### Mean nearest-neighbour distance of InCu3Ag2Sn2 (Pm) as a function of pressure

This part of the data set records a search for the pressure that brings the mean nearest-neighbour distance of InCu3Ag2Sn2 (Pm) to 2.624 Å, to within 0.002 Å, using calculations with r2SCAN in GPAW. Runs can be carried out at 0, 1.5, 3 and 4.5 GPa and at no other settings.

A first calculation at 0 GPa returns 2.650 Å. The result up to here was too high. Given that pressure usually brings the atoms closer together, the appropriate next setting was 1.5 GPa, and it gave 2.640 Å. A linear estimate from the last two runs places the target near 3.9 GPa, so the next run is made at the nearest available setting, 4.5 GPa. It yields 2.621 Å. The results at 1.5 GPa and 4.5 GPa bracket the target. The next calculation is therefore done at 3 GPa, in between, and yields 2.630 Å. Between the neighbouring settings 3 GPa and 4.5 GPa the result passes the target of 2.624 Å, but neither of them lands within the tolerance, and no setting satisfies the search. The nearest result belongs to 4.5 GPa, with 2.621 Å. Interpolating linearly between the two gives an estimate of about 4.0 GPa.